### Finding the thickness of a film with (11-20) faces that gives ZnHgTeSe (P3m1) a chosen ionisation energy

The task is to find the thickness of a film with (11-20) faces at which ZnHgTeSe (P3m1) has an ionisation energy of 5.56 eV, within 0.01 eV. The calculations use r2SCAN in GPAW 26.7.0. Runs are possible only at 6.5, 8.6, 10.8 and 12.9 Å.

The first run is at 8.6 Å and gives 5.69 eV. This is too high. One run does not show which way to go, so a second run follows at 12.9 Å. It gives 5.54 eV.

The results at 8.6 Å and 12.9 Å lie on either side of the target. The run at 10.8 Å lies between them and gives 5.57 eV. This is within the tolerance of the target. The search ends with three runs in total.